The question is which of 11 crystals that contain calcium has a band gap of 0.37 eV, within 0.01 eV. We calculate the band gap for one candidate at a time, with SOGGA in VASP.

For every candidate, the mean atomic mass is known beforehand. It is given in the following table.

| candidate | structure | mean atomic mass (u) |
|---|---|---|
| CaCuBi | P6_3mc | 104 |
| Ba2Ca2BiAsS | I4mm | 96 |
| CaCuBi | P6_3/mmc | 104 |
| Ca3Zr2HfN6 | C2/m | 47 |
| Ca3ZrHf2N6 | C2/m | 54 |
| CaHfN2 | R-3m | 62 |
| CaCuBi | Pnma | 104 |
| Ba2Ca2BiPS | I4mm | 90 |
| CaCuBi | half-Heusler | 104 |
| CaZrN2 | R-3m | 40 |
| SrCaTi2O6 | P4/mmm | 32 |

Earlier results for crystals that contain calcium show that those with a higher mean atomic mass mostly have a smaller band gap. This guides the choice of the next candidate.

We begin with CaCuBi (Pnma). Result: 0.00 eV.

We are below the target and go to a lower mean atomic mass: the calculation for Ba2Ca2BiPS, with a mean atomic mass of 90 u, yields 0.26 eV.

The value falls short of the target. A candidate with a lower mean atomic mass is CaHfN2 (62 u), and its result is 0.37 eV.

This crystal is therefore the one we were looking for, and the search ends after three runs.